Which of 12 crystals that contain silver has a density of states near the Fermi level of 0.338 states/eV per atom, within 0.020 states/eV per atom? We calculate the density of states near the Fermi level one candidate at a time with rev-vdW-DF2 in CP2K 2026.2. Before the calculations, each crystal structure was relaxed with r2SCAN. For all candidates, the mean atomic mass is available beforehand:

```
candidate   structure  mean atomic mass (u)
AgAu3Pd          P3m1                   161
LiAg3Pd2H4       Amm2                    55
Al7Ag           Fm-3m                    37
ZrAg           P4/nmm                   100
ScAgGe          P-62m                    75
Ag2Mo3           C2/m                   101
TaAg2          P6_422                   132
Ag2Te            Cmce                   114
InAg6Sn         Fm-3m                   110
Ag2Se            Cmce                    98
AgAu2Pt3           C2                   181
AlAg5           P-62m                    94
```

For crystals that contain silver, a higher density of states near the Fermi level has mostly been found together with a higher mean atomic mass, and the selection relies on this.

The first candidate is LiAg3Pd2H4, with a density of states near the Fermi level of 0.129 states/eV per atom. This is too low, so a crystal with a higher mean atomic mass follows: Ag2Se, with 98 u. It gives 0.072 states/eV per atom. The result for Ag2Se moved away from the target, against the rule of thumb, so mean atomic mass does not account for everything. Since the value lies below the target, we choose AgAu3Pd, a crystal with a higher mean atomic mass (161 u). It returns 0.327 states/eV per atom. With the target of 0.338 states/eV per atom met, this crystal is the one sought, found after three runs.